For AlBSbAs (R3m), the volume per atom depends on the biaxial strain in the (0001) plane. Runs with r2SCAN in GPAW are used to find where it equals 21.035 Å³, within 0.040 Å³. Calculations can be run only at the settings -0.75, 0, +0.75 and +1.5 %.

Starting at 0 %, we obtain 21.168 Å³.

At this stage the value is too high. Because stretching a crystal usually gives it more volume, the search moves to -0.75 %. The result is 20.946 Å³.

The settings -0.75 % and 0 % are neighbours in the list of those available. The target of 21.035 Å³ lies between their results. Neither result falls within the tolerance. The closer of the two is -0.75 %, with 20.946 Å³. A straight line between the two results reaches the target at about -0.45 %.